### Crystals that contain cobalt: screening by density

This entry searches 12 crystals that contain cobalt for a density of 8.61 g/cm³ within 0.20 g/cm³. Each candidate is calculated in turn with SevenNet-l3i5 in SevenNet 0.13.0.

The mean atomic mass is already known for each candidate:

```
candidate,structure,mean atomic mass (u)
AlCoNiRe,P4mm,82.70
HfCo2Ge2,I4/mmm,88.32
CoAgSb4,P2_1/c,108.97
TiV3Co2Pd2Si4,Pm,53.64
CoCu,P-3m1,61.24
La2MnCoSi2,P-4m2,74.64
MgCoO2,R-3m,28.81
FeCo2Ni,Pmm2,58.10
Co2Rh,P-3m1,73.59
LiCoF4,P2_1/c,23.64
MnCo2MoP2,Pmn2_1,55.12
CoCu,Cmmm,61.24
```

In earlier results for crystals that contain cobalt, those whose mean atomic mass is higher mostly have a higher density. The selection follows this rule, restricted to crystals that contain cobalt.

The first candidate is MnCo2MoP2, with a density of 7.82 g/cm³. Below target, so a higher mean atomic mass is needed. CoCu (P-3m1), at 61.24 u, gives 8.87 g/cm³. The next candidate, FeCo2Ni, has a lower mean atomic mass of 58.10 u and gives 8.73 g/cm³. The search stops here, since this crystal meets the target. Total: three runs.